The search covers 14 crystals that contain oxygen. For each candidate, MACE 0.3.16 calculates the mean nearest-neighbour distance with MACE-MPA-0+D3(BJ). The target is 1.7537 Å, with a tolerance of 0.0200 Å.

For all candidates, the mean atomic mass is known in advance. It is listed in the following table.

| candidate | mean atomic mass (u) |
|---|---|
| MgTa2O6 (Amm2) | 54 |
| Al2GeO5 (Pnma) | 26 |
| La2ScAlO6 (R-3) | 45 |
| NbPO4 (Cmmm) | 31 |
| HfSi2GeO8 (I-4m2) | 36 |
| Ba3Zr2SnO9 (P4/mmm) | 57 |
| NaTlO2 (R-3m) | 65 |
| Si3GeN4O2 (P1) | 24 |
| Sr2ZrSnO6 (Amm2) | 48 |
| Ba2SrSn3O9 (Cmmm) | 57 |
| HfSnO4 (P-4m2) | 60 |
| Y2ScCu3O6 (C2/m) | 42 |
| La2Si2O7 (P2_1/m) | 41 |
| NbIBrO (C2) | 79 |

Among crystals that contain oxygen, a higher mean atomic mass mostly goes with a larger mean nearest-neighbour distance. The search uses this to choose the next candidate. La2ScAlO6 is calculated first. It gives 2.0289 Å. The result lies above the target. The search moves to a lower mean atomic mass. The next candidate is Al2GeO5, with 26 u. It yields 1.7646 Å. The sought crystal has been found. No further candidates are checked.